A mean nearest-neighbour distance of 1.91 Å, to within 0.01 Å, is sought among 11 crystals that contain nitrogen. One candidate at a time is calculated with PBEsol in VASP.

The candidates are listed below together with their known mean atomic mass.

```
candidate	structure	mean atomic mass (u)
CrWN2	Pmm2	65.96
AlGa6P4N3	R3m	43.66
YScAl2N4	R-3m	30.48
Al5Ga3N8	Pm	28.51
HfTi4V2N7	R3m	40.71
Al2GaIn9N12	P31m	55.21
Ga3In2As4N	R3m	75.25
Mn2Ni2N	Cmmm	48.25
ZrHf4N5	R-3m	87.52
Hf6CN3	Pm	112.50
MnN2O6	Pa-3	19.88
```

For crystals that contain nitrogen, a larger mean nearest-neighbour distance has mostly been found together with a higher mean atomic mass in earlier results, and candidates are chosen on this basis.

Starting with ZrHf4N5, the result is 2.24 Å. Since the result is too high, a lower mean atomic mass is required. The candidate Al2GaIn9N12 (55.21 u) gives 2.05 Å. A straight line through the last two results puts the target at a mean atomic mass of about 31.40 u. Of the remaining candidates, YScAl2N4 comes nearest (30.48 u) and gives 2.16 Å. The result for YScAl2N4 moved away from the target, contrary to the rule of thumb, so the mean atomic mass is evidently not the only factor. The search is continued. Since the result is too high, a lower mean atomic mass is required. The candidate MnN2O6 (19.88 u) gives 1.36 Å. By a straight line through the last two points, the target lies near a mean atomic mass of 27.17 u. Al5Ga3N8, with 28.51 u, comes closest and gives 1.90 Å. This crystal is accordingly taken as the one that was looked for, and no further crystals are examined.